We look for the share of P replaced by As that brings the volume per atom of LaP (rock salt) to 28.06 Å³ (tolerance 0.10 Å³), using PET-OMAD-S in UPET. Runs are possible only at 0, 25, 50, 75 and 100 %.

Starting at 75 %, the calculation returns 28.50 Å³. The value is too high. To learn which way it moves, we run at 50 % as well and obtain 28.07 Å³. The result is close enough to the target of 28.06 Å³. The search stops here.